Finding the shear strain between [001] and [110] that gives InP (zinc blende) a chosen minimum direct gap

The question is which shear strain between [001] and [110] brings the minimum direct gap of InP (zinc blende) to 1.313 eV, within 0.010 eV. Runs with HSEsol in the unnamed code are used to find it. The search is restricted to 0, +1.8, +3.6 and +5.4 %, since runs are possible at these settings alone.

The search begins at 0 %, which gives 1.458 eV. The first run was made at an extreme setting. Its result was too high. This left only the settings on one side as candidates. The next choice was +1.8 %, which gave 1.390 eV. Drawing a straight line through the last two points places the target near +3.8 %. At +3.6 %, the nearest setting, the result is 1.311 eV. This result lies within the tolerance, so the search ends here.

The complete set of runs is given below in the order of execution.

```
strain (%)  minimum direct gap (eV)
0                             1.458
1.8                           1.390
3.6                           1.311
```